I wanted to find out which of 10 crystals that contain bromine had an elastic constant C11 of 50.6 GPa, within 2.0 GPa. The candidates were calculated one at a time with PET-MAD-S 1.6 in UPET. The table below lists the volume per atom of each candidate, taken from earlier calculations.

```json
[
  {"candidate": "Sr2AsBr", "structure": "R-3m", "volume per atom (Å³)": 33.033},
  {"candidate": "LiCuIBr", "structure": "R3m", "volume per atom (Å³)": 26.348},
  {"candidate": "Ag4AsBr", "structure": "R-3m", "volume per atom (Å³)": 22.413},
  {"candidate": "CsNaGeBr6", "structure": "F-43m", "volume per atom (Å³)": 35.695},
  {"candidate": "K2PbBr6", "structure": "P4/mnc", "volume per atom (Å³)": 34.071},
  {"candidate": "Cs2AgAsBr6", "structure": "P4/mmm", "volume per atom (Å³)": 33.063},
  {"candidate": "Cs3HBr2", "structure": "P-6m2", "volume per atom (Å³)": 43.507},
  {"candidate": "Ag2BrF", "structure": "P4/mmm", "volume per atom (Å³)": 19.849},
  {"candidate": "Cu4BrCl3", "structure": "P3m1", "volume per atom (Å³)": 19.962},
  {"candidate": "ThBrN", "structure": "P4/nmm", "volume per atom (Å³)": 21.823}
]
```

Earlier results for crystals that contain bromine showed that those with a larger volume per atom mostly had a lower elastic constant C11, and this was used to guide the choice of candidates. The first calculation was for LiCuIBr, and the result was 46.0 GPa. To bring the value up, a candidate with a smaller volume per atom was needed. The choice was Ag4AsBr, at 22.413 Å³, and its result was 50.2 GPa. Since this was close enough to 50.6 GPa, this crystal was the one looked for and the search ended after two runs.